# Data on GeO2 (rutile): biaxial strain in the (100) plane and the resulting volume per atom

The aim is to find the biaxial strain in the (100) plane at which the volume per atom of GeO2 (rutile) reaches 9.31 Å³, to within 0.02 Å³. The volume per atom is calculated with rigid-ion Morse in LAMMPS. Calculations are available only at the following settings: -1, 0, +1 and +2 %.

At 0 %, the first run yields 9.40 Å³. The next run uses -1 % and gives 9.30 Å³. This choice follows from the value so far being too high, since stretching a crystal usually gives it more volume. This value is acceptable, being within the tolerance, and the search concludes with two runs in all. Between the runs, interpolation puts exactly 9.31 Å³ at about -0.90 %.